I searched for the thickness of a film with (110) faces at which the minimum direct gap of InAs (zinc blende) comes to 1.295 eV, with a tolerance of 0.020 eV, running HSE06 in VASP 6.6.1. The structures were relaxed beforehand with r2SCAN, not with the method used for these values. The only settings I can do runs at are 6.4, 8.6, 10.7 and 12.9 Å.

At 8.6 Å the first calculation gives 1.493 eV.
That is too high, and one run doesn't tell me which way to go, so I made a second run at 10.7 Å. It gives 1.284 eV.
This is close enough to 1.295 eV, so no further runs were needed.